**The basal-plane product of resistivity and mean free path of crystals of space group R3m that contain silver: a targeted screening**

The task is to find, among 9 crystals of space group R3m that contain silver, a crystal with a basal-plane product of resistivity and mean free path of 6.756 ×10⁻¹⁶ Ω m² to within 0.100 ×10⁻¹⁶ Ω m². Each candidate is calculated in turn with PBE in VASP 6.6.1.

The volume per atom of each candidate is known from earlier calculations and is listed in the following table.

| candidate | volume per atom (Å³) |
|---|---|
| Al3NiAg | 15.4 |
| Al3CoAg | 15.3 |
| Co2Cu2Ag | 12.9 |
| Al2NiAg | 15.1 |
| Ti2Cu2Ag | 15.3 |
| Al2Cu2Ag | 14.7 |
| TiAl2Ag | 16.8 |
| AlCu3Ag | 14.0 |
| Al3CuAg | 15.7 |

Among crystals of space group R3m that contain silver, a larger volume per atom has mostly gone with a larger basal-plane product of resistivity and mean free path in earlier results, which helped direct the search.

The first calculation, for TiAl2Ag, yields 13.754 ×10⁻¹⁶ Ω m². The value exceeds the target, so the next candidate has a smaller volume per atom. This is Co2Cu2Ag, with 12.9 Å³, and it gives 6.772 ×10⁻¹⁶ Ω m². Its value matches the target of 6.756 ×10⁻¹⁶ Ω m² within the tolerance, so this crystal is the one the search was looking for.